Runs with PET-MAD-S 1.6 in UPET 0.3.1 search for the biaxial strain in the (0001) plane that brings the density of Si2GeC2 (R3m) to 4.135 g/cm³, within 0.008 g/cm³. At -0.8, 0, +0.8 and +1.6 % a run is possible, and at no other setting.

Starting at 0 % yields 4.081 g/cm³. Because stretching a crystal usually lowers its density, a value that is too low calls for a move toward -0.8 %. There the result is 4.132 g/cm³. This lies within the tolerance. Done in two runs.